This search asks which share of Zr replaced by Hf gives ZrN (rock salt) a mean nearest-neighbour distance of 2.2839 Å, within 0.0010 Å. The calculations are done with r2SCAN in VASP 6.6.1. Runs can be done at 0, 25, 50 and 75 %, but not at any setting in between or beyond.

We start at 50 % and get 2.2746 Å.

Since the result is too low and the direction is not yet known, we make a second run at 25 %. The result is 2.2843 Å.

This lies within the tolerance, and we stop here after two runs.

If we interpolate between the runs, the value of exactly 2.2839 Å falls at about 26.0 %.